## Finding the biaxial strain in the (001) plane that gives Na2Zn2SiSe (P4mm) a chosen mean nearest-neighbour distance

Runs with PBEsol in VASP are used to find the biaxial strain in the (001) plane that brings the mean nearest-neighbour distance of Na2Zn2SiSe (P4mm) to 2.6910 Å, within 0.0030 Å. Calculations are available only at -3, -1.5, 0, +1.5 and +3 %.

Starting at +1.5 %, the value is 2.6830 Å. So far the result is too low, and stretching a crystal usually moves its atoms apart. The search therefore continues with +3 %, giving 2.6955 Å. The neighbouring settings +1.5 % and +3 % bracket the target of 2.6910 Å, but neither result lies within the tolerance. The closest is +3 %, with 2.6955 Å. A straight line between the two results reaches the target at about +2.5 %.